Among 11 crystals of four elements, we look for one with a minimum direct gap of 4.29 eV ± 0.10 eV. Candidates are calculated one by one with r2SCAN in GPAW 26.7.0. The crystal structures had been relaxed with PBE before these calculations. The following table gives the mean atomic mass, already known, for each candidate.

<table>
<tr><th>candidate</th><th>mean atomic mass (u)</th></tr>
<tr><td>AlGa3As2P2 (Cm)</td><td>56.0</td></tr>
<tr><td>CsHf2InO6 (P4/mmm)</td><td>70.1</td></tr>
<tr><td>CdPbTeSe (R3m)</td><td>131.5</td></tr>
<tr><td>Li4ZrS3O (Cmc2_1)</td><td>25.7</td></tr>
<tr><td>Zr2SnPbO6 (P4/mmm)</td><td>60.4</td></tr>
<tr><td>TaMnAlRh (F-43m)</td><td>91.4</td></tr>
<tr><td>K2Au2I3Cl3 (Fmm2)</td><td>95.9</td></tr>
<tr><td>TiSnPb2O6 (Pmm2)</td><td>67.7</td></tr>
<tr><td>LaYAl2O6 (P4/mmm)</td><td>37.8</td></tr>
<tr><td>LiAlSi2N4 (I-4)</td><td>18.3</td></tr>
<tr><td>ScAlGaN3 (Imm2)</td><td>30.6</td></tr>
</table>

Earlier calculations on crystals of four elements show mean atomic masses and minimum direct gaps mostly moving in opposite directions: a higher mean atomic mass tends to come with a smaller minimum direct gap. The search relies on this.

We begin with AlGa3As2P2. Its minimum direct gap comes out as 1.57 eV.

The value is too low. Moving to a lower mean atomic mass, we take LiAlSi2N4, whose mean atomic mass is 18.3 u, and obtain 4.23 eV.

This is the crystal the search was looking for. It took two runs.